Which of 12 films with (100) faces has an ionisation energy of 5.4 eV, within 0.1 eV? To find out, we calculate the ionisation energy with HSE06@PBE in GPAW 26.7.0, one candidate at a time. These calculations start from structures that had already been relaxed with another method, PBEsol. Previous calculations provide a starting point: the band gap of each candidate, shown here.

| candidate | crystal structure | film | band gap (eV) |
|---|---|---|---|
| Al2GaAs2P(100) | Imm2 | 7.9 Å | 1.806 |
| BaHCl(100) | P4/nmm | 10.9 Å | 4.405 |
| ZnCdO2(100) | Pmn2_1 | 5.1 Å | 2.547 |
| ZrHfO4(100) | P2_1 | 10.1 Å | 5.184 |
| Hf2SO3(100) | – | 10 Å, S at the surface | 2.627 |
| Ga2AsP(100) | Pmn2_1 | 3.9 Å | 2.378 |
| Ga5Sb4As(100) | I-4 | 19.0 Å | 1.121 |
| LaTaO4(100) | I-4m2 | 4.0 Å | 5.783 |
| AlGaS3(100) | C2/m | 7.6 Å | 1.802 |
| SiGe(100) | C2/c | 9.6 Å, H-capped | 1.682 |
| Ga2InAs2P(100) | Imm2 | 8.1 Å | 1.693 |
| NbNO(100) | I4_1md | 3.9 Å | 3.289 |

The choice is guided by a pattern seen earlier in films with (100) faces. Those whose band gap is larger mostly have a higher ionisation energy.

1. The search begins with ZrHfO4(100), giving 8.2 eV.
2. The value lies above the target. A crystal with a smaller band gap should help, so SiGe(100) (1.682 eV) is next, giving 5.0 eV.
3. The linear estimate from the last two results is a band gap of about 2.120 eV. That makes Ga2AsP(100), with 2.378 eV, the nearest remaining match, and it gives 5.8 eV.
4. A straight line through the last two results puts the target at a band gap of about 2.030 eV. Of the crystals left, Al2GaAs2P(100) comes closest, at 1.806 eV, and it gives 5.7 eV.
5. The result is above the target, so we turn to a crystal with a smaller band gap, namely Ga2InAs2P(100) (1.693 eV), which gives 5.4 eV.

So this is the crystal we set out to find, and it took five runs to get there.